Which of 13 crystals of space group C2/m has a Debye temperature of 330.7 K, within 10.0 K? We calculated the Debye temperature with MACE-MPA-0 in MACE, one candidate at a time.

For each candidate, the mean nearest-neighbour distance is already available from earlier calculations and is given in the table below.

| candidate | mean nearest-neighbour distance (Å) |
|---|---|
| LiGaSiO4 | 1.7485 |
| Y4Hf2TiSnO14 | 2.0923 |
| BaSr2Ca15 | 3.9478 |
| LuYO3 | 2.2300 |
| Ba2TaBiO6 | 2.1977 |
| TiSn3Te4S4 | 2.6472 |
| LaYRu4Sb4 | 2.7326 |
| K2LaLuS4 | 2.8672 |
| Y2Si2O7 | 1.7580 |
| ScIn2Cu3O6 | 1.9387 |
| La2AlNiO6 | 2.0021 |
| ZrTi2MoGe4 | 2.5795 |
| NbCo4Mo | 2.5350 |

Among crystals of space group C2/m, a larger mean nearest-neighbour distance has mostly been found together with a lower Debye temperature in earlier results, and the selection of candidates was guided accordingly. For NbCo4Mo, the first candidate, the calculation yields 382.1 K. To lower the result, we selected a crystal with a larger mean nearest-neighbour distance: TiSn3Te4S4, at 2.6472 Å. Its calculation yields 166.4 K. With the value below the target, the search moved to ZrTi2MoGe4, a crystal with a smaller mean nearest-neighbour distance (2.5795 Å), which gives 331.1 K. The result lies within the tolerance, and this crystal is therefore the one sought.